We searched for the strain along [001] under uniaxial stress at which AlRu (CsCl type) had a volume per atom of 13.17 Å³, allowing a deviation of 0.01 Å³. All runs used PBEsol in GPAW 26.7.0. We restricted ourselves to -3.6, -2.4, -1.2 and 0 %, because no calculations could be carried out at any other setting.

The first run, at 0 %, gave 13.23 Å³. At this point the value was too high. We knew that stretching a crystal usually gives it more volume, so we chose −2.4 % as the next setting, on the side that this pointed to. It gave 13.11 Å³. A straight line through the last two runs reached the target at about −1.2 %. The nearest setting available was −1.2 %, which gave 13.17 Å³. The value lay within the tolerance, and the search was complete after three runs.

The following table summarizes each run described above, from the first to the last.

| strain (%) | volume per atom (Å³) |
|---|---|
| 0 | 13.23 |
| −2.4 | 13.11 |
| −1.2 | 13.17 |